Tuning the strain normal to the plane of TaW4 (C2/m) by adjusting the biaxial strain in the (001) plane

At what biaxial strain in the (001) plane does the strain normal to the plane of TaW4 (C2/m) reach -1.75 %, to within 0.20 %? Calculations with EAM in LAMMPS 22 Jul 2025 answer the question. Only certain settings are open to the calculations here, namely -2.4, -1.2, +1.2 and +2.4 %.

We begin at -2.4 %, which yields 2.16 %.

So far the value is too high. Since a crystal that is stretched in a plane usually gets thinner across it, the next setting to try is -1.2 %, which gives 1.02 %.

Drawing a straight line through the two most recent results puts the target near +1.7 %. We run at +1.2 %, the closest setting on offer, and get -0.89 %.

On a straight line through the last two points, the target falls at about +2.3 %. The closest setting we can use is +2.4 %, and it yields -1.69 %.

Close enough to the target of -1.75 %, that result ends the search.